The task is to find, among 11 crystals that contain vanadium, a crystal with a density of 14.03 g/cm³, within 0.40 g/cm³. Each candidate is calculated in turn with r2SCAN in the unnamed code.

Here are the candidates together with their known mean atomic mass.

| candidate | structure | mean atomic mass (u) |
|---|---|---|
| VRe | CsCl type | 119 |
| V4Pd5 | I4/mmm | 82 |
| HfVSn2O8 | Immm | 50 |
| ZrVB2 | P4/mmm | 41 |
| V3N | P6_322 | 42 |
| NbVSi2 | Pmmm | 50 |
| VB | Cmcm | 31 |
| VW2 | I4/mmm | 140 |
| Ti5V | P-62m | 48 |
| NbV2As | Ama2 | 67 |
| YScV2O8 | I-4 | 30 |

In earlier results for crystals that contain vanadium, mean atomic mass and density mostly rise together: a higher mean atomic mass tends to mean a higher density. We start with V3N, whose density comes out as 6.10 g/cm³. The value falls short, so we look for a higher mean atomic mass. VRe has 119 u and gives 14.28 g/cm³. That matches the target of 14.03 g/cm³, so this is the crystal we were looking for, found after two runs.